At what pressure does the mean nearest-neighbour distance of Ga3InAs2N2 (Pm) come to 2.082 Å, within a tolerance of 0.003 Å? This is settled by calculations at the PBE level in VASP. Calculations are, however, available only at 0, 4, 8 and 12 GPa, so the answer must be drawn from these settings alone.

A first calculation at 0 GPa produces 2.125 Å.
8 GPa is the setting taken next. The reasoning is straightforward: the value is at present too high, and pressure usually brings the atoms closer together. At 8 GPa the calculation gives 2.082 Å.
As this is within the tolerance of the target, the search is complete, having required two runs in all.